**Matching a wanted bulk modulus within crystals with the Heusler structure**

Among 12 crystals with the Heusler structure, we search for one whose bulk modulus is 50.84 GPa within 7.00 GPa. The candidates are calculated one by one with PET-MAD-S 1.6, using UPET. The candidates and their mean nearest-neighbour distance, as known from earlier calculations, are these:

\begin{tabular}{lr}
\hline
candidate & mean nearest-neighbour distance (Å) \\
\hline
Sr2AuP & 3.25 \\
AlCuRu2 & 2.56 \\
LiInAg2 & 2.85 \\
InCuAu2 & 2.80 \\
LiIn2Rh & 2.80 \\
LiGaAg2 & 2.73 \\
LiIn2Ir & 2.80 \\
IrWGe2 & 2.66 \\
Ca2AuP & 3.08 \\
TaAlRu2 & 2.66 \\
Ba2AuP & 3.41 \\
NbWMo2 & 2.77 \\
\hline
\end{tabular}

In crystals with the Heusler structure, as earlier results show, the bulk modulus mostly decreases as the mean nearest-neighbour distance becomes larger. This served as our guide in the search.

The first candidate is LiIn2Rh, and its bulk modulus comes out as 95.50 GPa.

Too high, so we move to a larger mean nearest-neighbour distance. The candidate LiInAg2 has 2.85 Å and gives 63.24 GPa.

Since the value is too high, the next choice is Ca2AuP, with a larger mean nearest-neighbour distance of 3.08 Å. Its result is 53.55 GPa.

Since this crystal meets the target, we stop here.